## Finding a crystal with a set minimum direct gap among crystals of three elements

To find which of 10 crystals of three elements reaches a minimum direct gap of 3.516 eV within 0.100 eV, we ran PBE calculations in CP2K, one candidate at a time. All calculations started from structures that had been relaxed with r2SCAN.

The table below gives the known mean atomic mass of each candidate.

| candidate | structure | mean atomic mass (u) |
|---|---|---|
| NaSbO3 | R-3 | 38.55 |
| Si2SnO6 | C222 | 30.10 |
| CaCO3 | R-3c | 20.02 |
| Sr4Nb2O9 | P-3m1 | 45.35 |
| HfTiO4 | Pmmm | 48.39 |
| ZrSiO4 | P4/nbm | 30.55 |
| Y2Zr2O7 | Fd-3m | 42.93 |
| LuPO4 | I4_1/amd | 44.99 |
| AgGaS2 | I-42d | 60.43 |
| Ba2PbO4 | Pbam | 77.98 |

Earlier results had shown that, for crystals of three elements, the mean atomic mass and minimum direct gap mostly move in opposite directions, a higher mean atomic mass going with a smaller minimum direct gap. This informed the choice.

For AgGaS2, the first candidate, the result was 1.084 eV. The result fell short of the target, so we went to ZrSiO4, whose mean atomic mass of 30.55 u is lower. It gave 3.473 eV. The result was within the tolerance, and the search ended with this crystal.